The task is to find a crystal with a mean nearest-neighbour distance of 2.314 Å, within 0.030 Å, among 14 crystals that contain yttrium. The mean nearest-neighbour distance of each candidate is computed separately with AM05 in Quantum ESPRESSO 7.5.

The candidates and their known mean atomic masses:

```
candidate  structure  mean atomic mass (u)
LaYAl2O6      P4/mmm                  37.8
YAlO3            R32                  32.8
La2YScO6        P3m1                  50.8
YTaO4          I-4m2                  55.6
YAlN2           P3m1                  36.0
YInN2         P4/mmm                  57.9
YH2         fluorite                  30.3
YInN2           P3m1                  57.9
YZn5          P6/mmm                  69.3
LaYO3           P3m1                  55.2
La2LuYO6        P3m1                  63.8
YGaN2           P3m1                  46.7
YInAu2       Heusler                 149.4
LiYRhSb        F-43m                  80.1
```

In earlier results for crystals that contain yttrium, crystals with a higher mean atomic mass mostly have a larger mean nearest-neighbour distance. This rule, which applies to crystals that contain yttrium, directs the search. For YTaO4, the first candidate, the calculation gives 2.014 Å. This is too low, so a crystal with a higher mean atomic mass is tried next: LiYRhSb, whose mean atomic mass is 80.1 u. It gives 2.842 Å. Linear estimate from the last two points: a mean atomic mass of about 64.5 u. The closest remaining candidate is La2LuYO6, at 63.8 u, which gives 2.307 Å. The search therefore ends with this crystal.